# Looking for the biaxial strain in the (001) plane that gives MgZn2CdSe4 (Pm) the wanted band gap

This search looks for the biaxial strain in the (001) plane that brings the band gap of MgZn2CdSe4 (Pm) to 1.094 eV (tolerance 0.002 eV). Calculations use PBE in VASP. The available settings are limited to -0.8, 0, +0.8 and +1.6 %, and the answer must be sought among these.

Starting point -0.8 %, result 1.101 eV. Since the first run already used an extreme setting and its value was too high, the search can only move one way. +0.8 % is next and gives 1.084 eV. From a straight line through the two latest results, the target should be near -0.14 %. At 0 %, the closest option, the result is 1.095 eV. This falls within the tolerance of the target, and the search ends after three runs.